The aim is to find, among 12 crystals of space group Amm2, one with a transverse speed of sound of 2.0 km/s, give or take 0.1 km/s. Candidates are calculated one by one with SevenNet-l3i5 in SevenNet. Already known for all candidates is the mean atomic mass, listed below.

```
candidate    mean atomic mass (u)
Al4SbP3                        40
Ca2Ir2S5O                      64
ZnCdHg2S4                      88
Hf3NbO8                        63
Zr2HfNbO8                      48
NiCu4Au3Sn4                   115
KScSn2O6                       42
HfTiPb2O6                      74
Y3BiSe2O4                      70
Cu4Au3PdSn4                   119
CaZn3O4                        38
Sr4InAuN2                      86
```

In earlier results for crystals of space group Amm2, a lower transverse speed of sound mostly came with a higher mean atomic mass, so the mean atomic mass serves as a guide.

For the first candidate, Zr2HfNbO8, the calculated transverse speed of sound is 2.3 km/s. Too high, so the next pick has a higher mean atomic mass. That is Hf3NbO8, at 63 u, and it comes out at 2.0 km/s. This crystal meets the target, so the search is done.